Problem: which of 11 crystals of two elements has a density of 7.86 g/cm³, within 0.60 g/cm³? I calculate the density with PET-OMAD-S in UPET, one candidate at a time. Below is the mean atomic mass of every candidate, known before the search.

```
candidate   structure  mean atomic mass (u)
Au3Pb      Cu3Au type                199.53
GeSe              R3m                 75.80
Li7Pb2           Cmmm                 51.44
Al5Ir            Pmmm                 54.52
Al2Mo          P4/mmm                 49.97
LiO          P4_2/mmc                 11.47
LiF          wurtzite                 12.97
Sr2Si            Pnma                 67.78
SbAs        CsCl type                 98.34
NbW7             Pm-3                172.47
GeC                Cm                 42.32
```

In earlier results for crystals of two elements, the density is mostly higher when the mean atomic mass is higher. This tells me which candidate to try.

1. First I calculate Al2Mo: 4.44 g/cm³.
2. Too low. I move to a higher mean atomic mass and choose SbAs (98.34 u), which gives 7.45 g/cm³.

This is the crystal I was looking for, found after two runs.